At which strain along [001] under uniaxial stress does Sc2InN3 (P4/mmm) have a volume per atom of 11.747 Å³, within 0.010 Å³? Calculations with PBEsol in the unnamed plane-wave code provide the answer. The calculations can only be run at the following settings: 0, +1.5, +3 and +4.5 %.

The search begins at 0 %, where the value is 11.652 Å³.
As stretching a crystal usually gives it more volume, and the present value is too low, the search moves towards +1.5 %. With this setting we obtain 11.742 Å³.
The value of 11.742 Å³ at +1.5 % lies within the tolerance, so the search is complete after two runs.